Among 10 crystals of two elements, we look for one whose Debye temperature equals 403.04 K, within 10.00 K, calculating one candidate after another with SevenNet-l3i5 in SevenNet.

For all candidates, the mean atomic mass is available beforehand, as listed below.

| candidate | structure | mean atomic mass (u) |
|---|---|---|
| TaAs | I4_1md | 127.94 |
| SiSn | Pmma | 73.40 |
| GePb | zinc blende | 139.91 |
| Cr3Si | Fm-3m | 46.02 |
| Fe2Ni5 | C2/m | 57.88 |
| ScN | NiAs type | 29.48 |
| BeSe | zinc blende | 43.99 |
| Ni2Pd | CdI2 type | 74.60 |
| Zr5Se4 | I4/m | 85.78 |
| CoNi3 | Cu3Au type | 58.75 |

Earlier results for crystals of two elements show that those with a higher mean atomic mass mostly have a lower Debye temperature. This guides the choice of the next candidate.

A calculation on SiSn opens the search and returns 257.51 K.

The result lies below the target. We move to a lower mean atomic mass and take BeSe (43.99 u), which yields 406.65 K.

The search therefore ends with this crystal as the one sought.